# The minimum direct gap across crystals that contain aluminium: finding a match

The task is to find, among 9 crystals that contain aluminium, a crystal whose minimum direct gap is 0.70 eV to within 0.05 eV. Each candidate is calculated in turn with rSCAN, using GPAW. All calculations start from structures that were relaxed with r2SCAN in a previous step. The mean atomic mass of every candidate is known in advance and is given in the following table.

| candidate | structure | mean atomic mass (u) |
|---|---|---|
| AlB2PN2 | I-4m2 | 17.9 |
| Al6GaSbAs6 | Cm | 57.4 |
| Al6GaAs6P | Cm | 50.9 |
| Al3Sb2As | P3m1 | 66.6 |
| TaAlFe2 | Heusler | 79.9 |
| ScAlO3 | R3c | 24.0 |
| Sc3Al2InN6 | C2 | 32.3 |
| AlIn2AsP2 | Imm2 | 65.6 |
| Al5GaAs3P3 | P3m1 | 43.5 |

Among crystals that contain aluminium, earlier results show that the minimum direct gap is mostly smaller when the mean atomic mass is higher, which gives us a sensible order in which to test the candidates. As a first candidate we take Al6GaSbAs6, which gives 1.42 eV. The result lies above the target. Following the rule of thumb, we pick a crystal whose mean atomic mass is higher, namely Al3Sb2As (66.6 u), and obtain 0.80 eV. Too high. A crystal with a higher mean atomic mass should bring us closer, so we try TaAlFe2 with 79.9 u, which gives 0.71 eV. The search among the crystals is complete, since this one meets the target of 0.70 eV.